The aim here is to find the biaxial strain in the (001) plane at which Zn2TeS (P-4m2) has a band gap of 0.82 eV, within 0.01 eV, using LDA calculations in GPAW. Before these calculations, all structures had been relaxed with PBEsol. Only the settings -1.5, 0, +1.5 and +3 % are available for runs in this workflow.

A first calculation at 0 % returns 0.85 eV. Since the value is too high and one run gives no sense of direction, -1.5 % is tried next. The result is 0.82 eV. That is within the tolerance of the target value, and no further runs are needed.